The question here is which of 11 crystals of space group P3m1 that contain nitrogen has a shear modulus of 51 GPa, within 6 GPa. We calculate the shear modulus for one candidate at a time with PET-OMAD-S in UPET 0.3.1.

The table below lists the volume per atom for each candidate, as found in earlier calculations.

```
candidate	volume per atom (Å³)
TaW5CN5	10.415
Al3AsPN	17.515
Ga2In4Sb5N	29.127
HgSnAsN	22.112
HfTi2TaN4	10.097
HfTiRuN3	10.044
ScGa3In2N6	13.216
HfTa2CN2	10.956
Y3Ga2InN6	15.298
Hf2NbC2N	11.575
ZrNb3Mo2N6	10.582
```

For crystals of space group P3m1 that contain nitrogen, earlier results suggest that the volume per atom and the shear modulus tend to move in opposite directions: a larger volume per atom mostly means a lower shear modulus. That guides which candidate to try.

1. We start with HgSnAsN, which gives 27 GPa.
2. Since that falls short, we go for a smaller volume per atom. Al3AsPN, with a volume per atom of 17.515 Å³, gives 36 GPa.
3. To bring the value up, we choose a crystal with a smaller volume per atom, namely Y3Ga2InN6 (15.298 Å³). The result is 38 GPa.
4. That is too low. The next candidate, ScGa3In2N6, has a smaller volume per atom (13.216 Å³) and gives 65 GPa.

After four runs, the search ends without a hit. The results and the search rule point to a volume per atom between 13.216 Å³ and 15.298 Å³ for the crystal we are after, and no candidate left on the list sits there. Closest result: Y3Ga2InN6, with 38 GPa.